The question is at which thickness of a film with (10-10) faces the surface energy of BN (wurtzite) reaches 2.285 J/m², within 0.004 J/m². I answer it with PBEsol calculations in VASP 6.6.1. My calculations are restricted to the settings 6.6, 8.8, 11 and 13.2 Å, so I cannot evaluate any value in between.

My first calculation is at 11 Å, with a result of 2.294 J/m². The value is too high, but I do not yet know the direction. At 6.6 Å, I obtain 0.367 J/m². The results at 6.6 Å and 11 Å bracket the target. Next I take 8.8 Å, between the two, with a result of 2.284 J/m². With this the target is met, and I close the search after three runs.